## Searching films with (11-20) faces for a target ionisation energy

We calculate the ionisation energy of 9 films with (11-20) faces one by one with PBE+D3(BJ) in GPAW 26.7.0 until one reaches 5.96 eV within 0.05 eV. The calculations start from crystal structures relaxed with PBEsol. For each candidate, the band gap is already known from earlier calculations:

```
candidate,crystal structure,film,band gap (eV)
Cd2SeS(11-20),P3m1,4.2 Å,2.462
In2SbAs(11-20),R3m,6.7 Å,0.285
Al2GaAs2P(11-20),P3m1,5.9 Å,0.329
LuCuS2(11-20),P3m1,7.6 Å,1.725
ZnCdSeS(11-20),R3m,8.0 Å,1.855
Al3GaO6(11-20),R-3,7.3 Å,3.004
ZnHgSe2(11-20),P3m1,8.3 Å,1.311
In3As2P(11-20),P3m1,6.4 Å,0.498
GaAgTeSe(11-20),P3m1,3.8 Å,1.764
```

Among films with (11-20) faces, a larger band gap mostly goes with a higher ionisation energy, according to earlier results. The search uses this to pick the next candidate.

The first candidate is GaAgTeSe(11-20), and its ionisation energy comes out as 5.66 eV.

To bring the result up, we take a crystal with a larger band gap, namely ZnCdSeS(11-20) at 1.855 eV. Its result is 5.84 eV.

We continue with Cd2SeS(11-20), whose band gap is larger at 2.462 eV, because the last result is too low. This yields 5.97 eV.

This gives 5.97 eV for Cd2SeS(11-20), close enough to 5.96 eV, and three runs complete the search.